This page follows a search among 14 crystals that contain cobalt for a density of 8.429 g/cm³, within 0.300 g/cm³. Each candidate gets its own PBE calculation in VASP. For each candidate we already know the mean atomic mass, as listed below.

```
candidate             mean atomic mass (u)
Co2Si (Pnma)                         48.65
CoBr4 (P-43m)                        75.71
Al4CoNi3 (P4/mmm)                    42.87
Al4Co3Ru (Im-3m)                     48.22
CoAu (zinc blende)                  127.95
CoSi (P6/mmm)                        43.51
Co2O (rutile)                        44.62
Co2Ru (antifluorite)                 72.98
CoRu4 (P6_3/mmc)                     92.64
CoOsP3 (Pm)                          68.42
CoSiGe3 (P6/mmm)                     60.98
CoSbH4 (Cmmm)                        30.79
Fe2Co (Fmmm)                         56.87
Mg2AlCoC6N6 (Fm-3m)                  18.16
```

Earlier results for crystals that contain cobalt show that those with a higher mean atomic mass mostly have a higher density. We use this to guide the choice. The first candidate is Co2Si, and its density comes out as 7.621 g/cm³. This is too low, so we move to a crystal with a higher mean atomic mass: Fe2Co, with 56.87 u. It gives 8.219 g/cm³. This crystal meets the target of 8.429 g/cm³, so the search ends after two runs.